The aim is to find, among 8 crystals that contain magnesium, a crystal whose formation energy is -0.7131 eV/atom to within 0.0400 eV/atom. Candidates are calculated one after another using LDA in VASP.

Previous calculations give the following mean nearest-neighbour distances for the candidates.

| candidate | mean nearest-neighbour distance (Å) |
|---|---|
| Mg2Zn3CdO6 (Cm) | 1.97 |
| TmMg (CsCl type) | 3.23 |
| Mg4Al3In (R-3m) | 2.97 |
| CaMg2 (I4/mmm) | 3.15 |
| MgPbTeSe (P3m1) | 2.74 |
| Na2MgCd (P6_3/mmc) | 3.01 |
| Mg2CdHg2Se5 (I-4m2) | 2.58 |
| MgZn2S3 (P3m1) | 2.31 |

Earlier results for crystals that contain magnesium show that those with a larger mean nearest-neighbour distance mostly also have a higher formation energy. This relation guides the choice of the next candidate.

The search starts with Mg4Al3In, and the result is 0.0044 eV/atom. The value lies above the target. Moving to a smaller mean nearest-neighbour distance, the next choice is Mg2CdHg2Se5 (mean nearest-neighbour distance: 2.58 Å), with the result -0.6709 eV/atom. Since the value exceeds the target, the next candidate has a smaller mean nearest-neighbour distance. This is MgZn2S3 (2.31 Å), which yields -1.0858 eV/atom. The search is concluded without success. On the evidence so far, and following the rule that directed the search, a mean nearest-neighbour distance between 2.31 Å and 2.58 Å would be required. No candidate yet untried lies in that interval. The result nearest to it was -0.6709 eV/atom, obtained for Mg2CdHg2Se5.